Among 8 crystals of the NiAs type that contain phosphorus, we look for a lattice parameter c of 6.3864 Å, within 0.0300 Å. Calculations with LDA in VASP handle one candidate at a time.

Each candidate comes with a known mean atomic mass:

```
candidate	mean atomic mass (u)
TiP	39.4
VP	41.0
HfP	104.7
GaP	50.3
CoP	45.0
NbP	61.9
AlP	29.0
CrP	41.5
```

The choice of candidates draws on a trend seen in crystals of the NiAs type that contain phosphorus. There, a higher mean atomic mass mostly goes with a larger lattice parameter c.

Starting with CrP, we get 5.9084 Å.

That is too low, so the next candidate should have a higher mean atomic mass. The choice is NbP, whose mean atomic mass is 61.9 u. It gives 6.6868 Å.

Drawing a straight line through the last two results suggests a mean atomic mass of about 54.0 u. Next is GaP, which comes nearest with 50.3 u. It returns 6.0220 Å.

Here the search comes to an end. The results and the guiding rule suggest that the mean atomic mass of the wanted crystal lies between 50.3 u and 61.9 u. Every untried candidate lies outside that range. The best result, 6.6868 Å, belonged to NbP. That closes the search after three runs.